### Screening of point defects in crystals that contain lead for defect formation energy

This memo describes a search among 12 point defects in crystals that contain lead for one with a defect formation energy of 3.19 eV, within 0.40 eV. Candidates are calculated one by one with MACE-MPA-0 in MACE.

The table below lists the outward shift of the neighbours of each candidate, as known from earlier calculations.

```
candidate   crystal structure                                             defect  mean outward shift of neighbours (Å)
CdPb5TeS5                  Cm         Pb vacancy (site 5 of 5), cell of 23 atoms                                   0.1
Si2Pb3C                 I-4m2                       Si vacancy, cell of 29 atoms                                  -0.2
Sc2SnPbO6                  R3         Sc vacancy (site 2 of 2), cell of 29 atoms                                   0.2
Pb7TeSeS5                 R3m         Pb vacancy (site 4 of 7), cell of 41 atoms                                   0.1
Pd3Pb2S2                 R-3m  Pd-on-Pb antisite (6-fold site), cell of 28 atoms                                  -0.1
Si3SnPbC3                   –   C vacancy (site 1 of 3), sheet, cell of 31 atoms                                   0.2
SnPbTeSe2                   –         Se-on-Te antisite, sheet, cell of 35 atoms                                  -0.1
Au4PbBi                 F-43m                       Pb vacancy, cell of 23 atoms                                  -0.1
Ba3Sn2PbO9              P-3m1         Ba vacancy (site 2 of 2), cell of 29 atoms                                   0.1
BaAl4PbTe8               P422                       Te vacancy, cell of 27 atoms                                  -0.1
Y2Pd2Pb                P4/mbm                       Pb vacancy, cell of 29 atoms                                   0.0
Li8PbO6                   R-3                        O vacancy, cell of 29 atoms                                   0.2
```

Earlier results for point defects in crystals that contain lead show that those with a larger outward shift of the neighbours mostly have a higher defect formation energy. This guides the choice of the next candidate.

The first candidate is the Si vacancy in Si2Pb3C, whose defect formation energy comes out as -0.65 eV. With the result too low, a candidate with a larger outward shift of the neighbours is selected, namely the Pb vacancy in Y2Pd2Pb at 0.0 Å. It yields 1.97 eV. The result lies below the target, so the Pb vacancy in CdPb5TeS5 is taken next because of its larger outward shift of the neighbours of 0.1 Å. It gives 1.61 eV. Contrary to the rule of thumb, the result for the Pb vacancy in CdPb5TeS5 is further from the target than before. This shows that the outward shift of the neighbours is not all that matters, and the search goes on. Since the result falls short of the target, the next candidate should have a larger outward shift of the neighbours. This is the C vacancy in Si3SnPbC3 (0.2 Å), which gives 2.99 eV. This is the crystal in question, and no further candidates are examined.